### Volume per atom of TiMoSe4 (P-6m2) as a function of share of Mo replaced by W

At which share of Mo replaced by W does the volume per atom of TiMoSe4 (P-6m2) reach 20.381 Å³, within 0.005 Å³? This is determined by calculations with PBE+D3(BJ) in VASP. No settings other than 0, 33.3, 66.7 and 100 % were considered in the calculations.

The first run, at 0 %, gives 20.298 Å³.

The extreme setting used first gave too low a value. Consequently, only the settings on one side were left to be tried, and the run with 66.7 % followed, yielding 20.382 Å³. The target 20.381 Å³ is thereby reached within the tolerance, and no further runs were made.